Find the share of Y replaced by Bi that brings the volume per atom of LaY3Se4 (Pm-3m) to 25.32 Å³ within 0.20 Å³. Calculations use LDA in VASP. Only 0, 33.3, 66.7 and 100 % may be used as settings for the runs.

Run 1 at 0 %: 23.68 Å³.

Since the first run was already at an end of the range and came out too low, all remaining settings lie on one side. 33.3 % is next and gives 25.21 Å³.

This is within the tolerance of the target, so the search ends here.